Search over strain along [110] under uniaxial stress for Co3Ni3PtW (P-4m2). Goal: volume per atom 11.86 Å³ ± 0.01 Å³. Each run uses r2SCAN in VASP 6.6.1. Runs are available only at -2, -1, 0, +1 and +2 %.

Starting at -2 %, the calculation gives 11.74 Å³. The last result was too low. Given that stretching a crystal usually gives it more volume, 0 % is chosen next. It yields 11.86 Å³. This is within tolerance. The search ends.